# Tuning the minimum direct gap of Si2GeO6 (C222) by strain along [001] under uniaxial stress

Target: a minimum direct gap of 4.85 eV for Si2GeO6 (C222), within 0.01 eV. Calculations with PBE in GPAW search over strain along [001] under uniaxial stress. Structures were relaxed beforehand with LDA. Available settings for runs: -1.5, 0, +1.5 and +3 %, and none in between.

Starting at 0 % gives 4.89 eV.
The value exceeds the target, and the right direction is not yet clear. At -1.5 %, the result is 4.94 eV.
On a straight line through the last two points, the target lies at about +1.2 %. A run at the nearest setting, +1.5 %, gives 4.83 eV.
The search ends without a match. The target of 4.85 eV falls between the results for 0 % and +1.5 %, both outside tolerance. +1.5 % comes closest with 4.83 eV, and linear interpolation puts the target at about +1.0 %.